Among 12 crystals of three elements, I want the one whose Debye temperature comes to 339 K within 20 K. The Debye temperature is calculated with PBEsol in VASP, candidate by candidate. The mean atomic mass of each candidate, known before the search:

```json
[
  {"candidate": "Sc3AuPt2 (P-3m1)", "mean atomic mass (u)": 120},
  {"candidate": "MgTiO3 (cubic perovskite)", "mean atomic mass (u)": 24},
  {"candidate": "Cu6AuPt (Fm-3m)", "mean atomic mass (u)": 97},
  {"candidate": "K2GeF6 (P-3m1)", "mean atomic mass (u)": 29},
  {"candidate": "NaTaN2 (R-3m)", "mean atomic mass (u)": 58},
  {"candidate": "InBP2 (R3m)", "mean atomic mass (u)": 47},
  {"candidate": "Rb4Br3Cl (Im-3m)", "mean atomic mass (u)": 77},
  {"candidate": "Y3Zn2Ag (P4/mmm)", "mean atomic mass (u)": 84},
  {"candidate": "SnSiO4 (P2_1)", "mean atomic mass (u)": 35},
  {"candidate": "Fe3GeC (Pm-3m)", "mean atomic mass (u)": 50},
  {"candidate": "Sc3GaPb (Pm-3m)", "mean atomic mass (u)": 82},
  {"candidate": "VGaO4 (Cmcm)", "mean atomic mass (u)": 31}
]
```

Among crystals of three elements, a higher mean atomic mass has mostly gone with a lower Debye temperature in earlier results, so I let the mean atomic mass guide my choice. First candidate: MgTiO3. Its Debye temperature comes out as 751 K. Since the value is too high, I pick Cu6AuPt, whose mean atomic mass is higher at 97 u. Result: 337 K. This crystal meets the target of 339 K, and the search is over.